I searched 10 crystals that contain tin for a Fermi velocity of 8.4 ×10⁵ m/s, allowing 0.3 ×10⁵ m/s either way, calculating one candidate at a time with LAK in VASP 6.6.1. Before these calculations, the crystal structures were relaxed with r2SCAN. The mean atomic mass of each candidate was already known. I list it below.

| candidate | structure | mean atomic mass (u) |
|---|---|---|
| NiCu2Sn | Heusler | 76.1 |
| Ni2CuSn | F-43m | 74.9 |
| Ni2AuSn | F-43m | 108.3 |
| TiGeSnC | P3m1 | 62.8 |
| Ni3Sn | Fm-3m | 73.7 |
| HfGeSnC | P3m1 | 95.5 |
| Ni2AgSn | F-43m | 86.0 |
| InCu2Sn | Cmmm | 90.2 |
| AuSn | CsCl type | 157.8 |
| CuAuSnBi | P3m1 | 147.1 |

In my earlier results for crystals that contain tin, those with a higher mean atomic mass mostly also have a higher Fermi velocity. I used this to guide the choice, but only within crystals that contain tin. For the first candidate, HfGeSnC, I obtained 3.6 ×10⁵ m/s. Too low. I picked CuAuSnBi next, with a higher mean atomic mass of 147.1 u, and obtained 8.5 ×10⁵ m/s. That matches the target of 8.4 ×10⁵ m/s within the tolerance, which makes this crystal the one sought. The search took two runs.